### Adjusting the biaxial strain in the (0001) plane to obtain a chosen in-plane stress for AlGa3O6 (R3)

The aim of this part is to find the biaxial strain in the (0001) plane at which the in-plane stress of AlGa3O6 (R3) reaches -4.721 GPa, to within 0.900 GPa, using GFN1-xTB calculations in tblite 0.8.0. Only the settings -3, -1.5, +1.5 and +3 % were available for the runs.

The search begins at +3 %, where the result is 8.174 GPa. It is known that more stretching needs more tensile stress. As the current value was too high, this pointed towards +1.5 %, and that run returned 4.307 GPa. According to a straight line through the last two points, the target lies at about -2.0 %. The nearest setting that can be used is -1.5 %, which gives -4.763 GPa. As this falls within the allowed deviation from -4.721 GPa, the search stopped here, having taken three runs in total.